At which biaxial strain in the (111) plane does the longitudinal speed of sound of BaS (rock salt) reach 4.334 km/s, within 0.008 km/s? We answer this with PBEsol calculations in Quantum ESPRESSO. The choice is limited to -1.5, -0.75, 0, +0.75 and +1.5 %. A run at a setting in between is not possible.

The first run, at 0 %, gives 4.297 km/s. The value is too low. We do not yet know the direction, so a second run is made at −1.5 %. The result is 4.367 km/s. The linear estimate from the last two runs is about −0.79 %. The closest setting we can use is −0.75 %. There the result is 4.332 km/s. This is close enough to 4.334 km/s. The search ends after three runs.